Which of 13 crystals of space group I4mm has a bulk modulus of 61.4 GPa, within 8.0 GPa? The bulk modulus is computed one candidate at a time with PET-OMat-S in UPET. Earlier calculations give the mean nearest-neighbour distance of each candidate:

```
candidate   mean nearest-neighbour distance (Å)
TiCoRuSi6                                2.4173
CoPtRuSi6                                2.3783
NaPtGe3                                  2.6558
CoNiRuSi6                                2.3453
YInAg                                    3.0460
Ti3CrMoN5                                2.0793
LuCo2GeSn                                2.4960
CeNi2SiGe                                2.4866
Cu2AuPdSn2                               2.6941
ZrHfCrN3                                 2.1432
Ti2NbCN2                                 2.1227
Ti2NbC2N                                 2.1272
CoPdRuSi6                                2.3761
```

For crystals of space group I4mm, previous calculations show mean nearest-neighbour distance and bulk modulus mostly moving in opposite directions: a larger mean nearest-neighbour distance, a lower bulk modulus. The choice follows from that.

Starting with Ti3CrMoN5: 266.7 GPa. Above the target. A larger mean nearest-neighbour distance is tried with Cu2AuPdSn2 (2.6941 Å), which gives 93.4 GPa. Since the value is too high, the next candidate is YInAg, whose mean nearest-neighbour distance is larger (3.0460 Å). Result: 59.8 GPa. That is the one, so no further candidates need to be checked.